The task was to determine at which strain along [0001] under uniaxial stress AlFeBi2O6 (R3) has a density of 7.88 g/cm³ to within 0.01 g/cm³. I answered it with PBE runs in VASP. Calculations can be carried out at 0, +1, +2 and +3 % and at no other setting.

I started at 0 % and obtained 8.08 g/cm³. At this point the result is too high. I know that stretching a crystal usually lowers its density, so the next setting to try is +2 %. It gave 7.95 g/cm³. A straight line through the last two runs reaches the target at about +3.1 %. The nearest available setting is +3 %, which gave 7.88 g/cm³. The result lies within the tolerance of the target, so no further runs are needed.